The aim here is to find the pressure that gives MgH2 (rutile) an effective electron mass of 0.56 mₑ, within 0.01 mₑ. All runs use r2SCAN, in Quantum ESPRESSO. Before these calculations, the structures were relaxed with PBE. Values can be obtained at 0, 4, 8 and 16 GPa, but not in between.

The first setting is 0 GPa. It gives 0.49 mₑ. The opening run used the extreme setting at one end. Its result was too low. So the search moves inward to 8 GPa. This gives 0.56 mₑ. With this, the target is reached. Two runs were needed in total.